Target: a band gap of 3.829 eV ± 0.200 eV, among 10 crystals that contain sodium. Each band gap is calculated individually with G0W0@PBE in VASP. All calculations start from structures relaxed with LDA.

The mean atomic mass is available for each candidate beforehand:

| candidate | mean atomic mass (u) |
|---|---|
| NaBrF (I4/mmm) | 40.6 |
| NaBiF4 (R-3m) | 51.3 |
| NaF (rock salt) | 21.0 |
| NaTi2BiO6 (P4mm) | 42.4 |
| NaBr2F (P4/mmm) | 50.4 |
| NaLiTaVO6 (R3) | 35.8 |
| NaTaSO2 (P4/mmm) | 53.6 |
| NaTlF4 (R-3m) | 50.6 |
| NaGaF4 (R-3m) | 28.1 |
| NaLiNb2O6 (R3) | 31.2 |

For crystals that contain sodium, earlier results link a higher mean atomic mass to a smaller band gap in most cases. This trend guides which candidate is tried next. The search begins with NaGaF4, whose band gap is 8.222 eV. Since the value is too high, we choose NaTi2BiO6, whose mean atomic mass is higher at 42.4 u. The result is 3.988 eV. This is the crystal the search was looking for.